**The effective electron mass of crystals that contain copper: a screening study**

To identify which of 10 crystals that contain copper has an effective electron mass of 0.21 mₑ, within 0.02 mₑ, candidates are calculated singly with LDA in Quantum ESPRESSO. Earlier calculations give the following values of band gap for the candidates.

```
candidate,band gap (eV)
GaCu2BSe4 (I-4),1.0
Cu2HgSiS4 (I-42m),0.5
AlCu2BSe4 (I-4),1.5
CuSbBr4 (P2/m),0.7
AlGa2Cu3O6 (C2/m),1.5
Ba2CuBrO2 (R-3m),2.2
In2Cu3RhO6 (C2/m),0.9
CuSbCl4 (P2/m),0.8
Al2GaCu3O6 (C2/m),1.8
ScInCu2O4 (C2/m),1.2
```

The choice of candidates follows a trend seen in earlier results for crystals that contain copper, where a larger band gap mostly goes with a larger effective electron mass. First, CuSbCl4 is calculated. Its effective electron mass is 0.63 mₑ. The value lies above the target, so Cu2HgSiS4, whose band gap is smaller at 0.5 eV, is calculated next. It gives 0.13 mₑ. From a straight line through the last two results, the target corresponds to a band gap of about 0.5 eV. The nearest candidate left is CuSbBr4, with 0.7 eV. It gives 0.32 mₑ. The search ends without a match. From the results so far and the rule that guided the search, the wanted crystal should have a band gap between 0.5 eV and 0.7 eV, but none of the untried candidates lies in that interval. The closest result was that of Cu2HgSiS4, at 0.13 mₑ.